**Selecting from crystals that contain zirconium by density of states near the Fermi level**

The aim is to find which of 12 crystals that contain zirconium has a density of states near the Fermi level of 0.248 states/eV per atom, within 0.030 states/eV per atom. The density of states near the Fermi level is calculated for one candidate at a time with PBEsol in SIESTA.

Earlier calculations provide the mean nearest-neighbour distance of all candidates. They are collected in the table below.

```
candidate   structure  mean nearest-neighbour distance (Å)
Zr3C2        P6_3/mmc                                2.260
ZrGaNi2       Heusler                                2.613
ZrHf             R-3m                                3.142
ZrHfNi4Si4       Cmmm                                2.375
ZrMoSi2          Pmm2                                2.638
ZrAlCu2       Heusler                                2.671
Sc2ZrN3         P-3m1                                2.245
Zr6Ga2Pt        P-62m                                2.819
ZrZnP           P-62m                                2.528
ZrNi             Cmcm                                2.619
ZrHf3Si4           Pm                                2.577
SrZrAl8          C2/m                                2.736
```

Earlier results for crystals that contain zirconium show that those with a larger mean nearest-neighbour distance mostly have a higher density of states near the Fermi level. This guides the choice of the next candidate.

Starting with ZrHfNi4Si4, the result is 0.550 states/eV per atom. Since the value is above the target, a crystal with a smaller mean nearest-neighbour distance is chosen next. This is Sc2ZrN3 (2.245 Å), which gives 0.170 states/eV per atom. Fitting a straight line to the last two points gives a target mean nearest-neighbour distance near 2.272 Å. Zr3C2, with 2.260 Å, is the nearest candidate left and gives 0.240 states/eV per atom. This crystal is the one that was looked for, and the search ends here.